TaNbBi2O8 (Pm): strain along [100] under uniaxial stress required for a given volume per atom

Calculations with PBEsol in VASP were used to find at which strain along [100] under uniaxial stress the volume per atom of TaNbBi2O8 (Pm) came to 14.09 Å³, within 0.03 Å³. The available settings were limited to -3, -1.5, 0, +1.5 and +3 %, and no runs were made at other values.

The run at 0 % came first and gave 13.92 Å³.
The result up to this point was too low. Because stretching a crystal usually gives it more volume, the setting was changed to +3 %. This gave 14.26 Å³.
A linear estimate from the last two runs gave about +1.5 %, and the calculation was therefore made at +1.5 %, the nearest setting, yielding 14.08 Å³.
This lay within the tolerance, and no further settings were tried.